At which strain along [001] under uniaxial stress does the minimum optical phonon frequency of BaSnO3 (cubic perovskite) reach 122.59 cm⁻¹, give or take 0.40 cm⁻¹? Calculations with PBEsol in the unnamed plane-wave code can answer that. Results can be obtained for -1, 0, +1 and +2 % and nothing in between.

We start at 0 % and get 121.17 cm⁻¹. That lies below the target. To see which way to go, a second run is made at -1 %, and it gives 122.73 cm⁻¹.

That does it. At -1 %, the result of 122.73 cm⁻¹ meets the target of 122.59 cm⁻¹, after two runs. An interpolation between the runs suggests that exactly 122.59 cm⁻¹ would come at about -0.91 %.